The aim is to find which of 13 crystals that contain silicon has a mean nearest-neighbour distance of 2.46 Å, to within 0.04 Å. The mean nearest-neighbour distance is calculated with LAK in VASP, one candidate at a time.

The search is guided by the mean atomic mass, known for all candidates and given below.

```
candidate             mean atomic mass (u)
Zr3HfSi2Ge2 (Pm)                        82
Si2Sn (antifluorite)                    58
Li4ZrTiSi2O10 (P4mm)                    21
Ni2Ru2SiGe (P4mm)                       70
NiIrSi4 (P4/mmm)                        61
Ti4TaSiGe6 (P2)                         70
WSi2 (I4/mmm)                           80
Rh3Si2 (P-3m1)                          73
Mg4SiSnO8 (F-43m)                       27
ZrSiO4 (R-3m)                           31
Ti2SiPbO6 (P4mm)                        43
Si5Sn3 (P3m1)                           62
SiO2 (Fd-3m)                            20
```

Earlier results for crystals that contain silicon show that those with a higher mean atomic mass mostly have a larger mean nearest-neighbour distance. This trend, which holds for crystals that contain silicon, guides the choice of candidates.

First, Ni2Ru2SiGe is calculated, giving a mean nearest-neighbour distance of 2.39 Å. Since the result falls short of the target, Rh3Si2 is chosen next for its higher mean atomic mass of 73 u. Its value is 2.43 Å. The crystal sought has therefore been found, after two runs.